A target volume per atom of 12.987 Å³, with a tolerance of 0.030 Å³, is set for Sr2ZrRuO6 (I4/m). The required biaxial strain in the (001) plane is located by calculations with PBEsol in GPAW 26.7.0. No settings other than 0, +1.2, +2.4 and +3.6 % can be used for runs.

The first run, at 0 %, gives 12.764 Å³. The value obtained so far is too low. Since stretching a crystal usually gives it more volume, +2.4 % was run next, and 13.220 Å³ was obtained. A straight line through the last two runs reaches the target at about +1.2 %. The nearest available setting, +1.2 %, gives 12.988 Å³. The result is close enough to 12.987 Å³, so the search is ended. In total, three runs were made.

The runs are summarized in the following table in order of execution.

| strain (%) | volume per atom (Å³) |
|---|---|
| 0 | 12.764 |
| 2.4 | 13.220 |
| 1.2 | 12.988 |